Exercise: screening crystals that contain lead for a chosen formation energy

In this exercise I search 10 crystals that contain lead for a formation energy of -1.8153 eV/atom, within 0.0800 eV/atom, calculating one candidate at a time with MACE-MPA-0 in MACE. Before starting, I list the volume per atom of the candidates, which earlier calculations have already provided.

| candidate | structure | volume per atom (Å³) |
|---|---|---|
| LaTaPb2O6 | P4/mmm | 16.3 |
| ZrHfPb2O6 | Fm-3m | 14.6 |
| ZrTi2Pb3Se9 | P-3m1 | 27.1 |
| PbCO3 | Pnma | 14.4 |
| NbSnPb2O6 | P4/mmm | 14.0 |
| Sr3PbO | Pm-3m | 28.0 |
| BaTiSnPbO6 | Imm2 | 15.2 |
| Cd3Pb | R-3m | 26.0 |
| Sr2ZrPbO6 | I4/m | 14.8 |
| K4PbO4 | P-1 | 22.0 |

For crystals that contain lead, a larger volume per atom has mostly gone with a higher formation energy in earlier results, and this guides my choice.

The first candidate is PbCO3, and its formation energy comes out as -1.5810 eV/atom. I need a lower value, so I go to a crystal with a smaller volume per atom. For NbSnPb2O6, with 14.0 Å³, I get -1.7952 eV/atom. NbSnPb2O6 meets the target with -1.7952 eV/atom, after two runs.